Screening crystals that contain bismuth for a chosen maximum zone-centre phonon frequency without LO shift

We are looking for a maximum zone-centre phonon frequency without LO shift of 151.0 cm⁻¹, within 20.0 cm⁻¹, among 12 crystals that contain bismuth. The maximum zone-centre phonon frequency without LO shift is calculated for one crystal at a time, with SevenNet-l3i5 in SevenNet. Here is the mean nearest-neighbour distance of each candidate, taken from earlier calculations.

| candidate | structure | mean nearest-neighbour distance (Å) |
|---|---|---|
| BiTe | rock salt | 3.2545 |
| Sc2AlBi3 | P-6m2 | 3.0199 |
| LaTi2BiO6 | P4/mmm | 2.1291 |
| Gd2BiN | P4/nmm | 2.5239 |
| Ti2RuBiO6 | R3 | 2.0286 |
| Bi3Sb5 | R3m | 2.9789 |
| GaInBi2 | P4_2/nmc | 3.0718 |
| Ba2NbBiO6 | Pmm2 | 2.1574 |
| TiAlBi2O6 | C2/m | 1.9941 |
| Na3CaBiSe4 | P-43m | 2.8765 |
| FeBiCl | Pmn2_1 | 2.4259 |
| Fe2RuBiO6 | R3 | 2.0527 |

For crystals that contain bismuth, earlier results show the mean nearest-neighbour distance and the maximum zone-centre phonon frequency without LO shift mostly moving in opposite directions, so a larger mean nearest-neighbour distance suggests a lower maximum zone-centre phonon frequency without LO shift. That guides our choice.

1. As a first try we take Ti2RuBiO6. The calculated maximum zone-centre phonon frequency without LO shift is 561.0 cm⁻¹.
2. Too high a result points to a larger mean nearest-neighbour distance, and Bi3Sb5, at 2.9789 Å, is calculated next, yielding 142.1 cm⁻¹.

This crystal fits the target, and the search is done.